The task is to find the strain along [100] under uniaxial stress giving TiSi2 (Fddd) a volume per atom of 13.68 Å³, to within 0.02 Å³. Runs are done with LDA in GPAW 26.7.0. Only the settings -2.4, -1.2, 0, +1.2 and +2.4 % are available for runs.

Starting at −2.4 % gives 13.33 Å³. It is known that stretching a crystal usually gives it more volume. With the value too low, the next setting is −1.2 %, and it gives 13.44 Å³. By a straight line through the last two points, the target lies near +1.4 %. At +1.2 %, the closest available, the result is 13.67 Å³. The target, 13.68 Å³, is met within tolerance. Search complete.